Which of 12 crystals that contain germanium has a formation energy of -1.3042 eV/atom, within 0.0600 eV/atom, is determined by calculating the formation energy for one candidate at a time with PBE in VASP 6.6.1. Earlier calculations give the mean nearest-neighbour distance of every candidate, as listed in the following table.

| candidate | mean nearest-neighbour distance (Å) |
|---|---|
| Zn5GeO6 (P3m1) | 2.0138 |
| SiGeN2O (P2_1) | 1.7069 |
| GeSn (P3m1) | 2.6406 |
| MgZn3GeO6 (R3m) | 1.9829 |
| Ti3WSi5Ge3 (P2) | 2.5664 |
| GePbO4 (I4_1md) | 1.9434 |
| Zn2GePbO6 (R3) | 1.9835 |
| Sc4GeSnTe8 (C222) | 2.9121 |
| HfGeO4 (I4_1md) | 1.9348 |
| W5Si9Ge (Fmm2) | 2.6131 |
| Ru2SiGe (P4/mmm) | 2.5867 |
| GeSnBiSb3Te8 (Pm) | 2.9978 |

The choice is guided by earlier results for crystals that contain germanium, in which a larger mean nearest-neighbour distance mostly came with a higher formation energy.

The first candidate is MgZn3GeO6, with a calculated formation energy of -1.5498 eV/atom. A larger mean nearest-neighbour distance is sought because the last value is too low. The candidate Zn5GeO6 (2.0138 Å) is taken and gives -1.2944 eV/atom. This crystal is therefore the one sought, and the search ends after two runs.